Using PBEsol in VASP, we look for the strain along [100] under uniaxial stress at which the effective hole mass of YAl2Ga4InN8 (Pm) equals 0.913 mₑ to within 0.010 mₑ. The choice is limited to -2.4, -1.2, 0, +1.2 and +2.4 %. Runs at other settings are not possible.

A first run at +2.4 % yields 0.850 mₑ.

Because the first run already sat at the end of the range and came out too low, every remaining setting lies on one side of it. We therefore continued with 0 % and obtained 0.861 mₑ.

Still short of the target, though the direction is right. A run at -2.4 % gives 0.936 mₑ.

Drawing a straight line through the last two results, we expect the target at about -1.7 %. The nearest setting we can use is -1.2 %, and it gives 0.872 mₑ.

No setting reaches the target of 0.913 mₑ within the tolerance. The neighbouring settings -2.4 % and -1.2 % give results on either side of it, but neither is close enough. The closest is -2.4 %, with 0.936 mₑ. A straight line between the two results reaches the target at about -2.0 %.

All runs from this section are summarised below, listed in the order in which they were done.

```
strain (%)  hole mass (mₑ)
2.4                  0.850
0                    0.861
-2.4                 0.936
-1.2                 0.872
```